The task: find, among 15 crystals that contain tin, a crystal whose longitudinal speed of sound equals 5.15 km/s to within 0.20 km/s. PET-OMat-S calculations in UPET handle one candidate at a time. The candidates and their known mean atomic masses:

| candidate | structure | mean atomic mass (u) |
|---|---|---|
| Si4GeSnPbC5 | Cm | 47.6 |
| CuAg5Sn2 | Pmm2 | 105.0 |
| Ni3AuSn4 | Pmma | 106.0 |
| MgSnN2 | R-3m | 42.8 |
| Al8Sn3C3 | C2/m | 43.4 |
| Si3Sn | R3m | 50.7 |
| CuAgAuSn | Pmmm | 121.8 |
| Si5Ge4Sn3 | P31m | 65.6 |
| WSnS4 | P-4m2 | 71.8 |
| Mg3SnPb2Se6 | C2/m | 90.0 |
| Si4Ge5Sn | I-4m2 | 59.4 |
| Ti2CoCuSn2 | P3m1 | 75.9 |
| GeSn2TeSe3 | P1 | 96.4 |
| Cu3Ag3Sn2 | Amm2 | 94.0 |
| Co3Ni3Sn2 | Pmm2 | 73.8 |

Among crystals that contain tin, a higher mean atomic mass mostly goes with a lower longitudinal speed of sound, according to earlier results. This guides our choice of candidates. Ti2CoCuSn2 comes first. Its longitudinal speed of sound is 4.69 km/s. Since the value is too low, we choose Si5Ge4Sn3, with a lower mean atomic mass of 65.6 u, and obtain 5.05 km/s. This meets the target 5.15 km/s, so this crystal is the one we look for. The search ends after two runs.